Among 15 crystals of four elements, one with a formation energy of −0.9392 eV/atom, within 0.1000 eV/atom, is sought. Calculations use r2SCAN in GPAW, one candidate per run.

Earlier calculations give the mean nearest-neighbour distance for each candidate:

```
candidate           mean nearest-neighbour distance (Å)
TiNiGePb (Pmn2_1)                                2.5644
Ba2ZnWO6 (Fm-3m)                                 2.1403
Ti2NbW3N6 (P3m1)                                 2.1620
NaLaTi2O6 (P4/mmm)                               2.0858
SiGe2SnO8 (C2/m)                                 1.8436
ZrHfPb2O6 (P4/mmm)                               2.2406
ScNbCS (R3m)                                     2.3319
Ni3IrSi3Ge (Pm)                                  2.3130
Zr2HfCN2 (P3m1)                                  2.2854
TiTaCoRu (P4mm)                                  2.6460
Mg3Zn3Al4N8 (C2)                                 1.9424
K3MgCd2F9 (P-3m1)                                2.2521
CuGeAsSe (R3m)                                   2.3682
ZrWSi2Ge2 (C2)                                   2.5738
SnPb5TeSe5 (P3m1)                                3.0580
```

Earlier results for crystals of four elements show that those with a larger mean nearest-neighbour distance mostly have a higher formation energy. This guides the choice of the next candidate.

Starting with CuGeAsSe, the calculated formation energy is −0.1970 eV/atom. The value is too high. Ti2NbW3N6, whose mean nearest-neighbour distance is smaller at 2.1620 Å, gives −0.8840 eV/atom. That meets the target within the tolerance. This crystal is the one sought, and the search ends here.